Tuning the volume per atom of Cu (fcc) by share of Cu replaced by Al

At which share of Cu replaced by Al does the volume per atom of Cu (fcc) reach 11.601 Å³, within 0.200 Å³? Calculations with LDA in Quantum ESPRESSO answer this. Values are available at 0, 25, 50, 75 and 100 %. Other settings have no entries.

Run 1 is at 0 %. The result is 10.876 Å³.

At the end setting of the first run, the value was too low. So the search can only move one way. 25 % comes next, with a result of 11.552 Å³. The result is within the tolerance, so no further run is needed.